For LaC2 (I4/mmm), the Fermi velocity should be 7.6 ×10⁵ m/s, within 0.1 ×10⁵ m/s. Which pressure gives this? PBEsol calculations in SIESTA are used to find out. We can run the calculation at 0, 4, 8 and 12 GPa only.

The first run is at 12 GPa. It gives 8.3 ×10⁵ m/s. Run one used an end setting and came out too high. That leaves settings on one side only. Next is 4 GPa, which gives 7.9 ×10⁵ m/s. The last two runs give a straight line. It reaches the target at about -2.0 GPa. We run at 0 GPa, the nearest setting, and get 7.6 ×10⁵ m/s. This meets the target 7.6 ×10⁵ m/s. No further runs are needed.